# Tuning the minimum direct gap of HfO2 (P4_2/nmc) by biaxial strain in the (001) plane

We ask at which biaxial strain in the (001) plane the minimum direct gap of HfO2 (P4_2/nmc) reaches 4.586 eV, within 0.001 eV, and answer with WC calculations in FLEUR MaX-R8.1. A relaxation with PBE precedes these calculations and fixes the structures. Runs are available at -1, 0, +1 and +2 % and at no other setting.

The search begins at 0 %, which gives 4.583 eV.

The result is too low. One point does not fix the direction, so we test -1 %, which yields 4.586 eV.

The value is close enough to the target, so the search concludes after two runs.